## Searching crystals that contain tellurium for a target effective electron mass

Which of 12 crystals that contain tellurium has an effective electron mass of 0.131 mₑ, within 0.020 mₑ? Effective electron mass is calculated one candidate at a time with PBEsol in ABINIT 10.8.3.

From earlier calculations, the candidates have the following band gaps.

<table>
<tr><th>candidate</th><th>band gap (eV)</th></tr>
<tr><td>Zn4TeSe3 (P-43m)</td><td>1.0</td></tr>
<tr><td>Be4TeSe3 (P-43m)</td><td>1.9</td></tr>
<tr><td>Mg2TeSe (Pmn2_1)</td><td>1.9</td></tr>
<tr><td>Mg3Zn3TeSe5 (P31m)</td><td>1.6</td></tr>
<tr><td>Zn3CdTe2Se2 (Pm)</td><td>0.6</td></tr>
<tr><td>Li2TiTeO6 (R3)</td><td>2.3</td></tr>
<tr><td>KPTeH2O3 (Cm)</td><td>2.9</td></tr>
<tr><td>LiSbTe2 (R-3m)</td><td>0.7</td></tr>
<tr><td>Mg4Te3S (Pm-3m)</td><td>0.4</td></tr>
<tr><td>Cd2TeSe (Pmn2_1)</td><td>0.3</td></tr>
<tr><td>ZnTe (zinc blende)</td><td>1.3</td></tr>
<tr><td>CaPbTe2 (R-3m)</td><td>1.4</td></tr>
</table>

In earlier results for crystals that contain tellurium, the effective electron mass is mostly larger when the band gap is larger. This is used to pick candidates.

First candidate: ZnTe, effective electron mass 0.083 mₑ.

That is too low, so the next candidate has a larger band gap: Mg3Zn3TeSe5, with 1.6 eV. It gives 0.124 mₑ.

This is the crystal sought, found after two runs.